We look for a crystal with a volume per atom of 13.174 Å³, allowing 0.400 Å³. There are 11 candidates, all crystals of space group I4/mmm. The calculations use PBE+D3(BJ) in GPAW 26.7.0, one candidate at a time. The mean atomic mass of each candidate is already known:

```
candidate  mean atomic mass (u)
PtSn2                    144.17
TaAs2                    110.26
WSi2                      80.00
Zr2CS2                    51.72
Au5HBr4                  130.55
SnF4                      38.94
Ti2CS2                    34.37
LiCu2P2                   39.20
ZnCu2P2                   50.88
PtPb2                    203.16
TiN                       30.94
```

Among crystals of space group I4/mmm, earlier results link mean atomic mass and volume per atom. A higher mean atomic mass mostly means a larger volume per atom. We pick candidates on that basis.

1. We begin with PtPb2 and get 23.965 Å³.
2. The value is too high. A lower mean atomic mass should help, so we try WSi2 (80.00 u). It gives 13.290 Å³.

So this is the crystal we wanted. It meets 13.174 Å³.